The target is an effective electron mass of 0.135 mₑ, within 0.030 mₑ, among 11 crystals that contain lithium. Calculations with HSE06 in the unnamed plane-wave code were done for one candidate at a time.

Earlier calculations give the band gap for every candidate, as shown in the following table.

```
candidate,band gap (eV)
Li3AlGa2O6 (P-31m),6.44
LiTaO3 (R3c),5.41
LiGa2AgSe4 (I-4),2.30
LiScO2 (R-3m),5.34
LiGaSe2 (I-42d),3.16
LiCdAgSiS4 (I-4),2.84
LiInSeS (I2_12_12_1),2.93
Li2GaInS4 (I-4),3.69
Li3VTe4 (P-43m),1.84
LiGa3As2Se2 (P-4m2),1.62
LiInS2 (I-42d),3.30
```

Previous results indicate that, for crystals that contain lithium, those with a larger band gap tend to have a larger effective electron mass as well. I used this to select the candidates. The first candidate is LiGaSe2, and its effective electron mass comes out as 0.259 mₑ. As this is too high, a crystal with a smaller band gap was needed, and LiCdAgSiS4, at 2.84 eV, gives 0.272 mₑ. LiCdAgSiS4 gives a result further from the target, which goes against the rule of thumb and shows that the band gap is not all that counts. The search continues below. Since the result is too high, I moved to LiGa2AgSe4, whose band gap is smaller at 2.30 eV, and this gives 0.181 mₑ. The last two results give a linear estimate of about 2.03 eV for the band gap. Among those left, Li3VTe4 comes nearest at 1.84 eV, and its result is 1.926 mₑ. The result for Li3VTe4 moved away from the target, against the rule of thumb, so the band gap is clearly not all that matters. The search continues below. Since the result is too high, I moved to LiGa3As2Se2, whose band gap is smaller at 1.62 eV, and this gives 0.119 mₑ. Since this is within the tolerance, the search ended here with the crystal that was being looked for, having needed five runs.